Searching among films with (11-20) faces for a target surface energy

The search covers 8 films with (11-20) faces, looking for a surface energy of 1.6 J/m² within 0.1 J/m². I calculated the surface energy for one candidate at a time, with SevenNet-l3i5+D3(BJ) in SevenNet. We already have the mean nearest-neighbour distance of each candidate from previous calculations. They are:

| candidate | crystal structure | film | mean nearest-neighbour distance (Å) |
|---|---|---|---|
| Zn4Se3S(11-20) | R3m | 3.9 Å | 2.3498 |
| GaInS3(11-20) | R3c | 12.7 Å | 2.3062 |
| ZnCd2Te3(11-20) | P3m1 | 9.2 Å | 2.7048 |
| LaYO3(11-20) | P3m1 | 3.8 Å | 2.1870 |
| Al2O3(11-20) | R-3 | 9.6 Å | 1.8156 |
| CdAs2O6(11-20) | P-31m | 9.8 Å | 1.8556 |
| Zn3CdO4(11-20) | P3m1 | 5.0 Å | 1.9524 |
| Mg2SeS(11-20) | R3m | 6.2 Å | 2.4143 |

A helpful pattern from earlier work on films with (11-20) faces is that those with a larger mean nearest-neighbour distance mostly have a lower surface energy. We can use that to decide which candidate to try.

For the first run I took Zn4Se3S(11-20), and the result is 0.5 J/m². This is less than the target, which points toward a smaller mean nearest-neighbour distance. CdAs2O6(11-20), with 1.8556 Å, gives 1.2 J/m². Too low, so the next choice is a crystal whose mean nearest-neighbour distance is smaller. That is Al2O3(11-20), at 1.8156 Å, and it comes out at 2.1 J/m². So the search ends here with no hit. It is worth seeing how that conclusion is reached. The results and the guiding rule together say the wanted crystal should have a mean nearest-neighbour distance between 1.8156 Å and 1.8556 Å, and when I checked the candidates we had not run yet, none of them fell between those values. The closest result was CdAs2O6(11-20)'s, at 1.2 J/m².